Calculations with MACE-MPA-0 in MACE were used to find at which strain along [001] under uniaxial stress the mean nearest-neighbour distance of TaNb3Bi2As2 (Pmm2) came to 2.705 Å, within 0.001 Å. At no setting other than 0, +1.5, +3 and +4.5 % was a run possible.

The search began at +1.5 %, where the calculation gave 2.708 Å. 0 % was tried next and gave 2.705 Å. It had been chosen because the value was too high and because stretching a crystal usually moves its atoms apart. The result lay within the tolerance around the target of 2.705 Å, so no further run was made.